For ZnSiAs2 (I-42d), the density depends on the biaxial strain in the (110) plane. The search seeks a density of 4.94 g/cm³, within 0.01 g/cm³. The calculations use VASP with r2SCAN. The possible settings are -3.6, -2.4, -1.2 and 0 %. Values between them were not calculated.

A first calculation at -2.4 % yields 4.87 g/cm³.

The last result was too low. In general, stretching a crystal usually lowers its density. This led to -3.6 % as the next setting, with a result of 4.94 g/cm³.

This is within the tolerance, and the search ended.